For BaO2 (I4/mmm), we search for the biaxial strain in the (001) plane that gives a band gap of 2.111 eV within 0.010 eV. The runs use PBEsol in GPAW. Calculations are available only at -2.4, -1.2, 0, +1.2 and +2.4 %.

Run one uses 0 % and gives 2.001 eV. The value lies below the target. A second run, at +1.2 %, gives 1.954 eV and shows the direction. The last two runs suggest, by a straight line, about −2.8 %. The closest setting we can use is −2.4 %. It yields 2.112 eV. The result lies within the tolerance. The search ends after three runs.